For SiO2 (P3_221), the question is what biaxial strain in the (0001) plane gives a volume per atom of 12.222 Å³, within 0.020 Å³. Runs at different settings were calculated in VASP with LDA. Calculations can only be carried out at the following settings: -1, -0.5, 0, +0.5 and +1 %.

Starting at +1 %, the calculated value is 12.537 Å³. Because stretching a crystal usually gives it more volume, and the value at this point is too high, it makes sense to move to +0.5 %. This run gave 12.429 Å³. Following a straight line through the last two points, the target should be reached at about -0.46 %. At -0.5 %, the closest setting available, the result is 12.211 Å³. This meets the target of 12.222 Å³ within the tolerance, and the search ends.